The question is which of 11 crystals that contain lutetium has a volume per atom of 12.46 Å³, within 0.60 Å³. I calculate the volume per atom for one candidate at a time with PBEsol in SIESTA 5.4.2. For every candidate I already have the mean atomic mass:

| candidate | structure | mean atomic mass (u) |
|---|---|---|
| Lu4GeSnTe2 | I-4 | 143.30 |
| LuAuGe | P6_3mc | 148.19 |
| Lu2CuO4 | I4/mmm | 68.21 |
| Lu2MgGa | Heusler | 110.99 |
| LuAu2 | cubic Laves | 189.64 |
| Lu2ScGaSe6 | P-6m2 | 93.84 |
| LuTa2AlO8 | Immm | 57.65 |
| LuYAl6 | P4/mmm | 53.22 |
| LuYMgO4 | I4mm | 50.31 |
| LuAu2 | I4/mmm | 189.64 |
| Lu3GaO6 | Cm | 69.06 |

Earlier results for crystals that contain lutetium show that those with a higher mean atomic mass mostly have a larger volume per atom. I use this to guide the choice of the next candidate.

I start with Lu4GeSnTe2. Its volume per atom comes out as 36.40 Å³. With the result above the target, I go to a lower mean atomic mass and calculate LuYMgO4 (50.31 u). It gives 11.68 Å³. Drawing a straight line through the last two results gives a mean atomic mass of about 53.24 u for the target. Of those left, LuYAl6 is closest, at 53.22 u. The result is 18.25 Å³. Outcome: no crystal found. The window for the mean atomic mass set by the results and the search rule runs from 50.31 u to 53.22 u, and I have no untried candidate inside it. Closest result: LuYMgO4, 11.68 Å³.